# Finding the biaxial strain in the (0001) plane that gives Cs2HfTiBr6 (P-3m1) a chosen density

Our task is to find the biaxial strain in the (0001) plane for which the density of Cs2HfTiBr6 (P-3m1) comes to 5.17 g/cm³, allowing a deviation of 0.01 g/cm³. The calculations are done with PBE in SIESTA. Runs were not possible at arbitrary settings. We could use -3, -2, -1 and 0 % and no others.

The first run, at 0 %, gives 5.02 g/cm³.

The result so far is too low. Since stretching a crystal usually lowers its density, the next setting should lie on the side that corrects this, so we ran −2 %, which gave 5.17 g/cm³. The value is within the tolerance, which completes the search after two runs.